The question taken up next concerns Sc3AlN4 (P4/mmm): which strain along [110] under uniaxial stress gives it a volume per atom of 10.59 Å³, to within 0.01 Å³? It is settled by calculations with PBEsol in VASP. Calculations are available at -2.4, -1.2, 0, +1.2 and +2.4 % and at no other settings.

Starting at -1.2 % gives a value of 10.52 Å³. The value so far is too low. Since stretching a crystal usually gives it more volume, the next setting is 0 %, which gives 10.59 Å³. That is close enough to the target of 10.59 Å³, so no further run is needed.